At what pressure does the lattice parameter a of AlIr (CsCl type) come to 2.9697 Å, within 0.0010 Å? Calculations with r2SCAN in GPAW answer this. The available settings are limited to 0, 2.5, 5 and 7.5 GPa.

We start at 5 GPa and get 2.9793 Å.

Our current value is too high, and pressure usually shortens the lattice parameters. The search therefore moves to 7.5 GPa, which gives 2.9703 Å. That is within the tolerance, so the search ends here.